# Finding a crystal with a given Debye temperature among crystals of four elements

We search 9 crystals of four elements for one with a Debye temperature of 297 K, within 20 K, computing candidates one by one with PET-MAD-S 1.6 in UPET 0.3.1.

Known values of the mean nearest-neighbour distance, taken from earlier calculations, are given for all candidates in the table.

| candidate | mean nearest-neighbour distance (Å) |
|---|---|
| HfTi2VN4 (Pmm2) | 2.124 |
| Ba2VSbN4 (P4mm) | 2.158 |
| Al3Ga3AsP5 (P3m1) | 2.377 |
| LuYAuOs (F-43m) | 2.990 |
| Be3CdHgSe5 (Imm2) | 2.345 |
| Zr3Mo3C2N4 (P3m1) | 2.238 |
| MgCdHgSe3 (P3m1) | 2.622 |
| CsGeI2Br (Pmmm) | 3.119 |
| AgAuPd2Sn (P3m1) | 2.692 |

Guiding the search is a trend seen earlier in crystals of four elements, whose members with a larger mean nearest-neighbour distance mostly show a lower Debye temperature.

We start with AgAuPd2Sn, which gives 163 K. The value lies below the target. Next is Be3CdHgSe5, whose mean nearest-neighbour distance of 2.345 Å is smaller, and it gives 284 K. With this result, the crystal that was looked for is found after two runs.